Using VASP and SCAN, we sought the biaxial strain in the (001) plane at which the volume per atom of CrCS (Pmn2_1) comes to 11.500 Å³, with a tolerance of 0.020 Å³. Runs are available only at -0.8, 0, +0.8 and +1.6 %.

A first calculation at 0 % yields 11.232 Å³. The value so far is too low. Since stretching a crystal usually gives it more volume, the next setting is +1.6 %, which gives 11.501 Å³. The result is within tolerance, which ends the search after two runs. By interpolation, the value 11.500 Å³ itself lies at about +1.594 %.